### A survey of films with (001) faces for a chosen ionisation energy

Which of 8 films with (001) faces has an ionisation energy of 9.7 eV, within 0.1 eV? To find out, the ionisation energy is calculated for one candidate at a time with HSE06@PBE in GPAW. Before these calculations, the crystal structures had been relaxed with a different method, namely PBE.

From earlier calculations, we know the band gap of each candidate. The values are collected in the table below.

```
candidate	crystal structure	film	band gap (eV)
KSeClO3(001)	–	7 Å, Se at the surface	2.3
SiGe(001)	Pmma	16.8 Å, H-capped	1.4
GaBiO3(001)	C2/m	6.9 Å	3.7
AgBr(001)	rock salt	14.6 Å	2.1
PbS(001)	rock salt	15.1 Å	1.3
Hf2Ge3O10(001)	–	7 Å, Hf at the surface	3.0
MgCdS2(001)	–	10 Å, Cd at the surface	1.2
MgF2(001)	rutile	7.7 Å	8.1
```

Earlier results for films with (001) faces show that those with a larger band gap mostly have a higher ionisation energy as well. This trend guides the choice of which candidate to try next. Taking SiGe(001) first, we obtain 4.9 eV. Since the value lies below the target, we turn to a crystal with a larger band gap, namely MgF2(001) with 8.1 eV, and obtain 9.7 eV. With that, the search is over, since this crystal matches the target within the tolerance after two runs.